Which of the crystals of space group R3m reaches the target band gap

Among 8 crystals of space group R3m, we look for a band gap of 0.663 eV, within 0.040 eV, and run vdW-DF-C09 in SIESTA 5.4.2 on one candidate at a time. Before these calculations, we relax the crystal structures with PBEsol. For every candidate, we know the mean atomic mass in advance, as the table shows.

```
candidate   mean atomic mass (u)
TiTaCo8Cu2                  68.9
Ta4Nb3C7                    77.6
YAlB2N4                     24.2
AlInB2N4                    27.4
Cd2SeS                      84.0
Si2Ge3                      54.8
Co2NiAg                     71.1
Y2ScInN4                    49.2
```

Among crystals of space group R3m, a higher mean atomic mass mostly goes with a smaller band gap, according to earlier results. The search uses this to pick the next candidate.

Co2NiAg comes first and gives 0.000 eV. The value falls short, so we move to Y2ScInN4, with a lower mean atomic mass of 49.2 u. It returns 0.777 eV. A linear estimate from the last two results suggests a mean atomic mass of about 52.4 u. Among those left, Si2Ge3 is closest with 54.8 u. Its result is 0.434 eV. After three runs, the search ends without a match. The results so far and the search rule place the mean atomic mass of the wanted crystal between 49.2 u and 54.8 u, yet none of the untried candidates falls in that range. The closest result belongs to Y2ScInN4, at 0.777 eV.